The question for this entry: at which biaxial strain in the (100) plane does the volume per atom of Ba2Ca2Cu3HgO8 (P4/mmm) reach 15.534 Å³, within 0.030 Å³? We answer it with CHGNet 0.3.0 calculations in the chgnet package. The setup allows runs at -1.5, -0.75, 0, +0.75 and +1.5 % and at nothing in between.

We start at 0 % and get 15.219 Å³. Our last value was too low, and since stretching a crystal usually gives it more volume, we know where to look next. The run at +1.5 % gives 15.543 Å³. That is within the tolerance, so the search ends here. The setting that would give exactly 15.534 Å³ lies, by interpolation, near +1.458 %.